# Tuning the volume per atom of BaSrRu2O6 (Imm2) by biaxial strain in the (010) plane

We seek the biaxial strain in the (010) plane for which the volume per atom of BaSrRu2O6 (Imm2) equals 12.99 Å³ within 0.01 Å³. The calculations are done with MACE-MPA-0 using MACE 0.3.16. Only the settings -1, -0.5, 0, +0.5 and +1 % were available for the runs.

Run one is at 0 %, with a result of 13.01 Å³.

The value obtained so far is too high. Since stretching a crystal usually gives it more volume, the search moves to -0.5 %. This run gives 12.95 Å³. Between -0.5 % and 0 % there is no further setting to try. The target of 12.99 Å³ falls between their results, yet neither is close enough. Of the two, 0 % comes closest with 13.01 Å³. A straight line through both results crosses the target at roughly -0.17 %.